Calculations in VASP with r2SCAN give the minimum direct gap of one candidate at a time. The search covers 12 crystals of space group R3 that contain nitrogen. The target is 1.24 eV, within 0.10 eV. From earlier calculations, we already have the mean nearest-neighbour distance for each candidate:

\begin{tabular}{lr}
\hline
candidate & mean nearest-neighbour distance (Å) \\
\hline
Ga3PN2 & 2.0291 \\
Ga2BN3 & 1.7149 \\
In5BN6 & 1.9131 \\
Zr3Si3N8 & 1.8023 \\
Zr3Sn3N8 & 2.0546 \\
Ga5BN6 & 1.7897 \\
Zr3Ge3N8 & 1.8922 \\
Al5BN6 & 1.7609 \\
Hf3Si3N8 & 1.7951 \\
Si3Sn3N8 & 1.8017 \\
Al2Ga3InN6 & 1.9283 \\
Ga2InN3 & 1.9798 \\
\hline
\end{tabular}

For crystals of space group R3 that contain nitrogen, earlier results help. When the mean nearest-neighbour distance is larger, the minimum direct gap is mostly smaller. The choice follows this trend.

We start with Zr3Ge3N8. The result is 2.70 eV. Too high. We move to a larger mean nearest-neighbour distance and pick Ga3PN2 (2.0291 Å). The result is 0.51 eV. By a straight line through the last two points, the target needs a mean nearest-neighbour distance near 1.9835 Å. Ga2InN3 is closest, at 1.9798 Å, and gives 1.19 eV. The result matches 1.24 eV within the tolerance. The search among the crystals stops here.